## Adjusting pressure to reach a chosen density in Co5Ir (Amm2)

This search looks for the pressure at which Co5Ir (Amm2) reaches a density of 11.714 g/cm³, within 0.020 g/cm³. I ran the calculations with PBE in VASP. Calculations can be carried out at 0, 1.5, 3 and 6 GPa and at no other setting.

I began with a run at 0 GPa, which gave 11.639 g/cm³. At this point the result is too low. I know that pressure raises the density, so the next setting to try is 3 GPa. It gave 11.796 g/cm³. A straight line through the last two runs reaches the target at about 1.4 GPa. The nearest available setting is 1.5 GPa, which gave 11.720 g/cm³. With 11.720 g/cm³ at 1.5 GPa, the target of 11.714 g/cm³ is met after three runs.

The table below lists all runs described above in the order in which I made them.

| pressure (GPa) | density (g/cm³) |
|---|---|
| 0 | 11.639 |
| 3 | 11.796 |
| 1.5 | 11.720 |